Which of 11 crystals that contain molybdenum has a minimum direct gap of 1.123 eV, within 0.020 eV? The minimum direct gap is calculated with SCAN in GPAW 26.7.0, one candidate at a time. All calculations used structures relaxed beforehand with rev-vdW-DF2.

The following table gives the known mean atomic mass of every candidate.

```
candidate          mean atomic mass (u)
WMoTe2Se2 (P3m1)                    115
MoS2 (P6_3/mmc)                      53
WMoTeSe3 (P3m1)                     107
WMoTe2S2 (P3m1)                     100
WMo3Te8 (P-6m2)                     124
WMoO6 (Amm2)                         47
Mo2Te3Se (P3m1)                     109
MoTe2 (P6_3/mmc)                    117
WMoTeS3 (P3m1)                       84
WMoTe4 (P-6m2)                      132
WMo3Te6Se2 (P3m1)                   116
```

The search draws on a trend seen earlier for crystals that contain molybdenum: a higher mean atomic mass mostly comes with a smaller minimum direct gap.

The first candidate is MoS2, with a minimum direct gap of 1.744 eV.

Since the value is above the target, the next candidate has a higher mean atomic mass: MoTe2 at 117 u, giving 1.113 eV.

This value matches the target of 1.123 eV within the tolerance, so the search ends with this crystal.